# Searching crystals of space group C2 for a chosen longitudinal speed of sound

This search runs through 14 crystals of space group C2, one PET-MAD-S 1.6 calculation in UPET at a time, until a longitudinal speed of sound of 3.570 km/s, within 0.100 km/s, turns up. Earlier calculations already give the mean nearest-neighbour distance of each candidate, listed below.

```
candidate	mean nearest-neighbour distance (Å)
Nb4P4SeS3	2.479
ZnBeGe2As2P2	2.278
Si3Ge3N8	1.758
Nb4P4Se3S	2.508
Cd2Sn2Sb3P	2.665
HfTiN2	2.163
Ga4N3F3	1.937
Cd4Ge3SnAs8	2.507
In2Ag2TeS3	2.540
CuAg5As2S8	2.317
HfSi3Pb2N8	1.810
Ta3NbP4	2.529
Al2Ga2Bi2SbP	2.529
Cd4GeSn3As8	2.576
```

Earlier results for crystals of space group C2 show that those with a larger mean nearest-neighbour distance mostly have a lower longitudinal speed of sound. This trend guides the choice of candidates. For Cd4GeSn3As8, the first candidate, the calculation returns 3.958 km/s. Since the value lies above the target, we choose Cd2Sn2Sb3P for its larger mean nearest-neighbour distance, 2.665 Å. Its result is 3.622 km/s. With that, the search finds its crystal and ends.